Pressure needed for the target Drude plasma energy of Os (hcp)

Goal: the pressure at which the Drude plasma energy of Os (hcp) reaches 8.629 eV, within 0.005 eV. Calculations with PBEsol in VASP answer this. At present, runs can be done only at 0, 1.5, 3, 4.5 and 6 GPa.

The first run, at 3 GPa, gives 8.616 eV. Too low. One point gives no direction, so the second run is at 6 GPa, giving 8.669 eV.

With the target between 3 GPa and 6 GPa, the next run is at 4.5 GPa, which gives 8.643 eV. Outcome: no suitable setting. The results for the neighbours 3 GPa and 4.5 GPa enclose 8.629 eV, both outside the tolerance. 3 GPa is closest, giving 8.616 eV. The line through both results meets the target at roughly 3.7 GPa.